**Finding the biaxial strain in the (111) plane that gives Li4TiNb3 (Im-3m) a set volume per atom**

At which biaxial strain in the (111) plane does the volume per atom of Li4TiNb3 (Im-3m) come to 14.83 Å³, within 0.03 Å³? We find out with PBEsol in the unnamed code. Only a fixed set of settings is available: -3, -2, -1 and 0 %.

Run one uses −1 % and yields 14.63 Å³. Here stretching a crystal usually gives it more volume. Our result is too low, so 0 % is the sensible next step. It yields 14.82 Å³. That is close enough to 14.83 Å³, and we stop here after two runs.